### Worked example: choosing from crystals of three elements by density

Which of 10 crystals of three elements has a density of 5.09 g/cm³, to within 0.30 g/cm³? The density is calculated with r2SCAN in the unnamed code, one candidate at a time. Each candidate's mean atomic mass is available in advance, and the values are set out below.

\begin{tabular}{lrr}
\hline
candidate & structure & mean atomic mass (u) \\
\hline
Si3Sn9O16 & C222 & 50.31 \\
Pd4TeSe7 & R3 & 92.17 \\
Mg2InN & R-3m & 44.36 \\
Hf2Ta3C5 & Immm & 95.99 \\
Mg5ZnSe6 & P4/mmm & 55.06 \\
TaNbN2 & P-6m2 & 75.47 \\
Zr2HfC3 & I4/mmm & 66.16 \\
Ga2AsP & P2\_1/m & 61.34 \\
ZrTiN2 & C2/m & 41.78 \\
CaWS4 & I4\_1/a & 58.69 \\
\hline
\end{tabular}

Previous results for crystals of three elements suggest that a higher mean atomic mass generally accompanies a higher density. The choice of candidate is guided by this.

The first candidate is Mg5ZnSe6, whose density comes out at 4.52 g/cm³.

To bring the value up, we move to Ga2AsP, whose mean atomic mass of 61.34 u is higher. Its result is 4.69 g/cm³.

A linear estimate from the last two results points to a mean atomic mass of roughly 76.12 u. Among those not yet tried, TaNbN2 lies nearest with 75.47 u, and we obtain 11.80 g/cm³.

Since the value is too high, we choose Zr2HfC3, with a lower mean atomic mass of 66.16 u, and obtain 8.53 g/cm³.

Taking the results so far together with the rule that has guided the search, the crystal we are looking for should have a mean atomic mass between 61.34 u and 66.16 u. None of the candidates not yet tried falls within that range, so the search ends here. The closest result was that of Ga2AsP, at 4.69 g/cm³.